Finding the pressure at which MgAg (CsCl type) reaches a target phonon-limited resistivity at 300 K

I ask at which pressure the phonon-limited resistivity at 300 K of MgAg (CsCl type) reaches 3.1 μΩ cm, within 0.1 μΩ cm, and answer this with r2SCAN calculations in the unnamed code. I could only run calculations at 0, 5, 10 and 15 GPa, so the answer is restricted to these settings.

A first calculation at 0 GPa results in 3.8 μΩ cm.

I began at an extreme of the setting range and obtained a value above the target. That left settings on one side only, and I continued with 5 GPa, which yielded 3.1 μΩ cm. This is close enough to 3.1 μΩ cm to meet the tolerance, and I stopped there.